# Search among crystals that contain gallium for a crystal with a given band gap

The question is which of 13 crystals that contain gallium has a band gap of 1.62 eV, within 0.10 eV. I calculate the band gap for one candidate at a time with HSE06 in VASP. The crystal structures were relaxed beforehand with PBE.

Known beforehand is the mean atomic mass of each candidate, as listed here:

| candidate | mean atomic mass (u) |
|---|---|
| Ga6AsP5 (P3m1) | 54.01 |
| GaInP2 (Pmc2_1) | 61.62 |
| Al5GaAs6 (P31m) | 54.51 |
| MnGa2Se4 (I-42m) | 72.90 |
| Ga2InAs2P (Imm2) | 72.51 |
| YGa2N3 (P-3m1) | 45.06 |
| Ga8As7P (Pm) | 69.58 |
| GaInO3 (R-3) | 46.51 |
| AlGa5SbN5 (Cm) | 47.28 |
| Ga3SbP2 (P3m1) | 65.48 |
| GaIn3SbAs3 (R3m) | 95.09 |
| LaGaO3 (Imma) | 51.33 |
| Al4GaSb5 (R3m) | 78.65 |

Earlier results for crystals that contain gallium show that those with a higher mean atomic mass mostly have a smaller band gap. I use this to guide the choice of the next candidate. For the first candidate, Ga3SbP2, the result is 0.30 eV. Since the result falls short of the target, I choose LaGaO3, with a lower mean atomic mass of 51.33 u. It yields 4.93 eV. Drawing a straight line through the last two results gives a mean atomic mass of about 61.45 u for the target. Of those left, GaInP2 is closest, at 61.62 u. The result is 1.69 eV. With this crystal the target is met, and I end the search after three runs.